**Adjusting pressure to reach a target maximum atomic spin moment in MnS (NiAs type)**

For MnS (NiAs type), the question is which pressure gives a maximum atomic spin moment of 2.882 μB, with a tolerance of 0.060 μB. The runs use LDA in FLEUR MaX-R8.1. Before these calculations, the structures were relaxed with a different method, PBE. Calculations are available only at 0, 3, 6 and 9 GPa.

The calculation at 9 GPa, the first in the series, gives 2.447 μB. At the first setting, which lies at the edge of the range, the value was too low. The search continues on the only side left, with 3 GPa, and the result is 3.366 μB. By a linear estimate from the last two runs, the target lies at about 6.2 GPa. The closest setting that can be used is 6 GPa, and it gives 2.916 μB. This meets the target of 2.882 μB within the tolerance, which ends the search.